**W2C (P-31m): setting the density with the biaxial strain in the (0001) plane**

We want to find the biaxial strain in the (0001) plane at which W2C (P-31m) has a density of 16.137 g/cm³, give or take 0.040 g/cm³. To find it, we run PBE calculations in GPAW. The available settings are limited to -1.5, 0, +1.5 and +3 %.

The first calculation is done at −1.5 %. It comes out at 16.901 g/cm³.

Our current value is too high, and stretching a crystal usually lowers its density. The search therefore moves to +1.5 %, which gives 16.401 g/cm³.

The last two runs, joined by a straight line, put the target at roughly +3.1 %. At +3 %, the closest setting to that, the result is 16.154 g/cm³.

This is close enough to the target, and no further runs are needed.